We seek, among 12 crystals of four elements, a crystal with a maximum zone-centre phonon frequency without LO shift of 197.10 cm⁻¹ to within 20.00 cm⁻¹. Each candidate is calculated in turn with PET-OMat-S, using UPET.

For each of the candidates, the volume per atom has been determined in previous calculations. The values are as follows.

| candidate | structure | volume per atom (Å³) |
|---|---|---|
| Zr2HfMoO8 | Pmm2 | 11.12 |
| Sr2Zr2Bi3Cl3 | Amm2 | 32.92 |
| Cs2Sn2Br3Cl3 | P-4m2 | 38.56 |
| AlGa5SbP5 | P3m1 | 22.23 |
| Al2SnPbO6 | Fm-3m | 10.86 |
| NiRuSiGe | P2_1/m | 13.72 |
| Mn2CdPdSb2 | R3m | 22.68 |
| Zr2HfTaSi4 | Pmm2 | 17.54 |
| Hf2NiRuSi2 | R-3m | 17.42 |
| LaCoAgSi2 | I-4m2 | 18.03 |
| Hf2SiGeTe8 | Pmmm | 31.89 |
| Sc4GaB2N7 | Cm | 11.68 |

Earlier results for crystals of four elements show that those with a larger volume per atom mostly have a lower maximum zone-centre phonon frequency without LO shift. This guides the choice among the candidates.

For the first candidate, NiRuSiGe, the maximum zone-centre phonon frequency without LO shift is found to be 403.98 cm⁻¹. To bring the result down, a crystal with a larger volume per atom is chosen, namely LaCoAgSi2 at 18.03 Å³, and it yields 337.42 cm⁻¹. Since the result exceeds the target, we turn to a larger volume per atom and take AlGa5SbP5, with 22.23 Å³, which gives 426.46 cm⁻¹. With AlGa5SbP5 the result moves away from the target rather than towards it. The volume per atom is thus not all that matters, though it still guides the further search. Being too high, this points towards a larger volume per atom. The candidate Hf2SiGeTe8, with a volume per atom of 31.89 Å³, gives 255.75 cm⁻¹. Joining the last two results by a straight line suggests a volume per atom of about 35.21 Å³ for the target. Among the crystals not yet calculated, Sr2Zr2Bi3Cl3, with 32.92 Å³, lies nearest, and its result is 253.14 cm⁻¹. As the last result is too high, we move to Cs2Sn2Br3Cl3, whose volume per atom is larger at 38.56 Å³, and obtain 183.33 cm⁻¹. This is the crystal that was sought, and the search ends here.